# Volume per atom among crystals that contain manganese

Calculations with MACE-MPA-0 in MACE are made, one candidate after another, to find which of 9 crystals that contain manganese reaches a volume per atom of 42.46 Å³ within 0.60 Å³. The mean atomic mass is already known for each candidate and is listed below:

| candidate | mean atomic mass (u) |
|---|---|
| CsMnI3 (P6_3/mmc) | 113.71 |
| MnAgF4 (P-43m) | 39.80 |
| BaMn2As2 (I4/mmm) | 79.41 |
| Sr2MnTeO6 (I4/m) | 45.38 |
| Li2Mn3CuO8 (R-3m) | 26.45 |
| MnFeMo2 (P4/mmm) | 75.67 |
| Mn3CdTe4 (P-3m1) | 98.45 |
| TiMnCu2S4 (I-42m) | 44.77 |
| NaLiMn2O4 (P2/m) | 25.48 |

Among crystals that contain manganese, a higher mean atomic mass has generally gone together with a larger volume per atom in earlier results, and the search makes use of this. The search begins with Mn3CdTe4. Its volume per atom is calculated to be 25.82 Å³. A higher mean atomic mass is called for, as the last value was too low. For CsMnI3, with a mean atomic mass of 113.71 u, the calculation gives 42.83 Å³. Its value lies within the tolerance, and this crystal is accordingly the one that was sought. The search required two runs.